Here is how I looked for the biaxial strain in the (001) plane that brings the mean nearest-neighbour distance of Ca3PbF8 (Cmmm) to 2.3498 Å, within 0.0030 Å. All runs used PBE in GPAW. Only -3, -1.5, 0, +1.5 and +3 % are available as settings for these runs.

The run at 0 % came first, with 2.4043 Å.
With the current value too high, and given that stretching a crystal usually moves its atoms apart, the sensible next step was -1.5 %. It produced 2.3811 Å.
From a linear estimate through the last two runs, the target should be at about -3.5 %. At -3 %, the nearest available setting, the result was 2.3510 Å.
That was close enough, so the search ended after three runs.